My aim was to find the pressure for which the lattice parameter a of Zr3HfN4 (P-3m1) comes to 3.1388 Å with an accuracy of 0.0020 Å. I did this with PBEsol in VASP 6.6.1. The settings available to me were 0, 4, 8 and 12 GPa, and no others.

At 0 GPa, where I began, the value came out as 3.1530 Å. Because pressure usually shortens the lattice parameters, and my value was too high, I tried 4 GPa next and obtained 3.1376 Å. The result is within the tolerance, which ended the search after two runs.